## On the biaxial strain in the (11-20) plane required for a given density of In2AgAuPd2 (P3m1)

The aim is to find the biaxial strain in the (11-20) plane at which the density of In2AgAuPd2 (P3m1) equals 11.953 g/cm³, within a tolerance of 0.010 g/cm³. The calculations use PBEsol in VASP. The set of settings at which calculations were possible is limited to -0.8, 0, +0.8 and +1.6 %.

At 0 %, the initial run yields 12.124 g/cm³. The search has so far produced a value that is too high. As stretching a crystal usually lowers its density, the next run is made at +1.6 %, which returns 11.950 g/cm³. Since this agrees with the target of 11.953 g/cm³ to within the tolerance, the search concludes after two runs.